# Screening of films that contain arsenic for a target ionisation energy

It was to be determined which of 10 films that contain arsenic has an ionisation energy of 5.24 eV within 0.02 eV. Candidates were calculated one after the other using VASP at the r2SCAN level. The calculations were based on structures relaxed in advance with PBEsol. The table below gives the band gap of each candidate, as obtained in earlier calculations.

\begin{tabular}{lrrr}
\hline
candidate & crystal structure & film & band gap (eV) \\
\hline
MgSiAs2(110) & I-42d & 6.3 Å & 0.571 \\
GaInSbAs(11-20) & P3m1 & 6.4 Å & 0.551 \\
GaInAsP(11-20) & P3m1 & 8.1 Å & 1.780 \\
AlInAsP(11-20) & R3m & 10.2 Å & 1.178 \\
AlGaSbAs(11-20) & R3m & 4.2 Å & 1.752 \\
Ga5SbAs4(11-20) & R3m & 4.1 Å & 1.660 \\
GaInAs2(100) & – & 12 Å, As at the surface & 1.299 \\
AlBAs2(11-20) & R3m & 3.7 Å & 1.785 \\
Ga2In3AsP4(010) & Imm2 & 8.1 Å & 1.237 \\
Al3Ga2AsP4(010) & Cm & 7.8 Å & 1.545 \\
\hline
\end{tabular}

In earlier results for films that contain arsenic, candidates with a larger band gap mostly showed a higher ionisation energy as well. The search is directed accordingly.

For GaInAsP(11-20), calculated first, the result was 5.50 eV.

A result above the target was obtained, so Ga2In3AsP4(010) was selected, having a smaller band gap of 1.237 eV. The calculation gave 5.25 eV.

The value of 5.25 eV for Ga2In3AsP4(010) satisfies the target of 5.24 eV. This concluded the search after two runs.